Target density of Al2AsP (R3m) reached through the pressure

The aim is a density of 3.284 g/cm³ for Al2AsP (R3m), within 0.010 g/cm³. The pressure required is searched for with PET-OMAD-S in UPET. No settings other than 0, 1.5, 3 and 6 GPa were considered in the runs.

The search is started at 0 GPa, which gives 3.067 g/cm³. So far the value is too low. 3 GPa is tried next, since pressure raises the density. It gives 3.182 g/cm³. A linear estimate from the last two runs places the target at about 5.7 GPa, so the nearest available setting, 6 GPa, is used. It gives 3.286 g/cm³. This result lies within the tolerance, so no further runs are made.